Which of 14 crystals of space group Pmmm that contain platinum has a maximum atomic spin moment of 0.844 μB, to within 0.100 μB? To find out, the maximum atomic spin moment is calculated for one candidate at a time with PBE in FLEUR. The density of states near the Fermi level of every candidate is known from earlier calculations and is listed here.

| candidate | DOS within 0.2 eV of the Fermi level (states/eV per atom) |
|---|---|
| Fe2Ni5Pt | 0.786 |
| MnCoNiPt | 1.254 |
| CoNiPt2 | 1.173 |
| FeNi2Pt | 1.050 |
| Ni5Pt | 1.629 |
| TiFeNiPt | 0.478 |
| CoNi2Pt | 1.240 |
| FeNiPdPt | 0.843 |
| FeNiAuPt | 0.929 |
| FeCoNiPt | 0.699 |
| MnNi2Pt | 1.233 |
| NiPdPt2 | 1.547 |
| MnFePt2 | 0.829 |
| Ni3Pt | 1.590 |

For crystals of space group Pmmm that contain platinum, past results indicate that the density of states near the Fermi level and the maximum atomic spin moment tend to move in opposite directions. A higher density of states near the Fermi level therefore points to a smaller maximum atomic spin moment, which informs the next choice.

1. First up is CoNi2Pt: its maximum atomic spin moment comes out at 1.898 μB.
2. To bring the value down, the next choice has a higher density of states near the Fermi level: Ni3Pt, at 1.590 states/eV per atom, giving 0.739 μB.
3. A straight line through the last two results puts the target at a density of states near the Fermi level of about 1.558 states/eV per atom. The nearest of the remaining candidates is NiPdPt2, at 1.547 states/eV per atom, and it gives 0.846 μB.

That settles it: this is the crystal that meets the target of 0.844 μB.